Searching crystals of space group Imm2 for a given effective hole mass

Which of these 17 crystals of space group Imm2 reaches an effective hole mass of 1.173 mₑ, within 0.050 mₑ? We find out by running r2SCAN in VASP on one candidate after another. For reference, these are the band gaps of the candidates from earlier calculations.

| candidate | band gap (eV) |
|---|---|
| YScAl2O6 | 4.337 |
| Al2InAs3 | 1.627 |
| Ti2SiGeO8 | 1.927 |
| AlIn2SbAs2 | 0.399 |
| ZnSiO3 | 3.253 |
| Si3Ge3N8 | 2.693 |
| SiGe2SnO8 | 2.598 |
| Cd5TeSe3S | 0.902 |
| ZnCd4Se2S3 | 1.212 |
| Lu4Cu4Se7S | 1.514 |
| Al3Sb2As | 1.332 |
| Al2GaAs3 | 1.788 |
| B3Sb2As | 0.836 |
| Zn3CdHgSe5 | 0.925 |
| Zn5Te4Se | 1.578 |
| YScGaN3 | 1.357 |
| Zn5Hg2Te6Se | 0.802 |

Among crystals of space group Imm2, a larger band gap mostly goes with a larger effective hole mass, according to earlier results. That helps us pick the next candidate. First up is Si3Ge3N8, with an effective hole mass of 0.764 mₑ. The value is too low. Going to a larger band gap, the next candidate is ZnSiO3 at 3.253 eV, giving 1.054 mₑ. That is too low, so next we take a crystal with a larger band gap: YScAl2O6, whose band gap is 4.337 eV. It gives 1.170 mₑ. This is the crystal we were looking for, found after three runs.